This search seeks the biaxial strain in the (0001) plane for which BeCdSeS (P3m1) has a density of 4.74 g/cm³, with a tolerance of 0.01 g/cm³. Each run is an optB86b-vdW calculation performed in VASP 6.6.1. Calculations are available only at the following settings: -2.25, -1.5, -0.75 and 0 %.

Starting at 0 %, one obtains 4.60 g/cm³. The result up to this point is too low. Given that stretching a crystal usually lowers its density, the setting -0.75 % is examined next. It gives 4.65 g/cm³.

A linear estimate from the two latest runs gives approximately -2.10 %. The nearest available setting is -2.25 %, where the result is 4.76 g/cm³. The target lies between the results at -2.25 % and -0.75 %, so the next run is made at -1.5 %, between the two. It gives 4.71 g/cm³. The settings -2.25 % and -1.5 % are neighbours, and the target of 4.74 g/cm³ lies between their results, but neither result is within the tolerance. The closer of the two is -2.25 %, with 4.76 g/cm³. A linear interpolation between them reaches the target at about -1.95 %.